**Adjustment of pressure to reach the required volume per atom of TaCo3 (Cu3Au type)**

For TaCo3 (Cu3Au type), the pressure was sought at which the volume per atom equalled 11.987 Å³ to within 0.010 Å³. All runs used PBE in GPAW. Only the settings 0, 1.5, 3 and 4.5 GPa were available for runs.

The search started at 4.5 GPa, which gave 11.852 Å³. It was known that pressure lowers the volume per atom. As the current value was too low, the search moved to 3 GPa, which gave 11.919 Å³. The last two runs, joined by a straight line, indicated about 1.5 GPa. At 1.5 GPa, the closest available, the result was 11.989 Å³. That value lay within the tolerance, and the search was closed.